Which of 13 crystals that contain magnesium has a maximum zone-centre phonon frequency without LO shift of 305.6 cm⁻¹, within 20.0 cm⁻¹? I calculated the maximum zone-centre phonon frequency without LO shift for one candidate at a time, using PBE in the unnamed code.

For each candidate, the volume per atom is known from previous calculations:

```
candidate          volume per atom (Å³)
MgCdTe2 (P-4m2)                    35.3
Mg5ZnS6 (R3)                       22.6
Mg2GeSnO6 (R3)                     10.9
Mg2HfSnO6 (R3)                     11.6
SrMgCl4 (Cmc2_1)                   26.1
Y3Mg4Sc (Im-3m)                    26.5
MgAg3 (P6_3/mmc)                   18.0
Ba4MgCdSn2 (R-3m)                  38.6
Mg4Te3Se (P3m1)                    32.5
MgHfSi (P6_3/mmc)                  17.9
Mg2SiSnN4 (I-4)                    12.5
Na2MgC2O6 (R-3)                    10.9
MgGeAs2 (Pna2_1)                   25.6
```

For crystals that contain magnesium, earlier results show a lower maximum zone-centre phonon frequency without LO shift mostly in those with a larger volume per atom. The search follows this.

1. The first candidate is Na2MgC2O6, with a maximum zone-centre phonon frequency without LO shift of 1400.5 cm⁻¹.
2. Since the value is too high, the next choice is MgCdTe2, whose volume per atom is larger at 35.3 Å³. The result is 245.6 cm⁻¹.
3. A straight line through the last two results puts the target at a volume per atom of about 34.0 Å³. Of those left, Mg4Te3Se comes nearest (32.5 Å³), and it gives 293.0 cm⁻¹.

This is the crystal I was looking for, so the search ends here.